Searching crystals that contain barium for a given volume per atom

Which of 8 crystals that contain barium has a volume per atom of 20.83 Å³, within 2.00 Å³? This is answered by calculating the volume per atom of one candidate at a time, with LDA in VASP. Below, the candidates are listed with their mean atomic mass, which did not need to be calculated for the search.

| candidate | mean atomic mass (u) |
|---|---|
| BaSrI4 (P4/mmm) | 122.09 |
| BaH2 (P6_3/mmc) | 46.45 |
| BaAl9Fe2 (P6/mmm) | 40.99 |
| BaScO3 (cubic perovskite) | 46.06 |
| BaSr (CsCl type) | 112.48 |
| Ba2CaMoO6 (Fm-3m) | 50.67 |
| BaH (P-1) | 69.17 |
| Rb3Ba (Fm-3m) | 98.43 |

The choice of candidates is guided by earlier results for crystals that contain barium. In these, a higher mean atomic mass has mostly come with a larger volume per atom.

First, BaSr is calculated. Its volume per atom is 51.91 Å³. To bring the result down, the search picks a crystal with a lower mean atomic mass: BaH (69.17 u). It gives 25.05 Å³. The last result is too high, so a crystal with a lower mean atomic mass is next: Ba2CaMoO6, whose mean atomic mass is 50.67 u. It gives 14.19 Å³. This search did not find a matching crystal in three runs. Its results, read together with the search rule, place the wanted mean atomic mass between 50.67 u and 69.17 u. No untried candidate has a mean atomic mass within those bounds. The closest value obtained was 25.05 Å³, for BaH.